**Which of the crystals that contain tungsten has the wanted density of states near the Fermi level**

The question is which of 12 crystals that contain tungsten has a density of states near the Fermi level of 0.15 states/eV per atom, within 0.03 states/eV per atom. We calculate the density of states near the Fermi level with r2SCAN+SOC in the unnamed code, one candidate at a time. The structures weren't relaxed again. They had been relaxed with PBEsol before.

The table gives the mean atomic mass for each candidate, which we have already.

| candidate | structure | mean atomic mass (u) |
|---|---|---|
| WMo3C4 | Imm2 | 65.0 |
| TiTaW2 | P2/m | 149.1 |
| WMo | Imma | 139.9 |
| TiRu2W | P4/mmm | 108.5 |
| RuW | R-3m | 142.5 |
| TaW2Mo | P2/m | 161.1 |
| TaWMo2 | Heusler | 139.2 |
| ZrWTe2Se2 | P2/m | 114.7 |
| VW2Si6 | C2/m | 65.2 |
| WMo | Cmmm | 139.9 |
| ZrTaW2 | P2/m | 160.0 |
| ZrWC2 | P-6m2 | 74.8 |

For crystals that contain tungsten, the mean atomic mass and the density of states near the Fermi level have mostly risen together in earlier results: a higher mean atomic mass, a higher density of states near the Fermi level. That tells us where to look next.

So we try ZrTaW2 first, and the density of states near the Fermi level is 1.03 states/eV per atom.

Too high. We go to a lower mean atomic mass and take WMo3C4, whose mean atomic mass is 65.0 u. That gives 0.18 states/eV per atom.

This is close enough to the target of 0.15 states/eV per atom, so the search can stop with this crystal.